# Finding a crystal with a target effective hole mass among crystals of space group P-3m1

Which of 10 crystals of space group P-3m1 reaches an effective hole mass of 0.8 mₑ within 0.1 mₑ? I address this with r2SCAN+D3(BJ) calculations in the unnamed code, one candidate after another. The minimum direct gap of each candidate is known from earlier calculations and is listed in the table below.

| candidate | minimum direct gap (eV) |
|---|---|
| V2Pd3S8 | 1.5 |
| ScGaAu2Se4 | 0.4 |
| Zn2Al2Se5 | 1.0 |
| LaScAl2O6 | 4.2 |
| AlInCu2S4 | 1.5 |
| LaLuAl2O6 | 4.4 |
| LaAl2BiO6 | 3.0 |
| Al2Cd2Se5 | 1.1 |
| ScGaAu2S4 | 1.3 |
| AlInCu2Se4 | 1.1 |

In earlier results for crystals of space group P-3m1, candidates with a larger minimum direct gap mostly showed a larger effective hole mass. I choose the next candidate accordingly.

I begin with LaScAl2O6 and find an effective hole mass of 1.7 mₑ. The result exceeds the target. I therefore choose AlInCu2S4, whose minimum direct gap is smaller at 1.5 eV, and obtain 0.7 mₑ. The value agrees with 0.8 mₑ within the tolerance, so this crystal is the answer to the search.